The question was at which biaxial strain in the (001) plane the mean nearest-neighbour distance of Si4Sn (I-4m2) reached 2.3962 Å, within 0.0020 Å. I answered it with calculations using PBEsol in VASP 6.6.1. I was limited to runs at -2, -1, 0, +1 and +2 %, so no intermediate settings were tried.

Starting at −1 %, I got 2.4054 Å.

With the result too high, I used the fact that stretching a crystal usually moves its atoms apart to pick the side of the next step. −2 % gave 2.3954 Å.

That was within the tolerance of the target, so the search stopped there.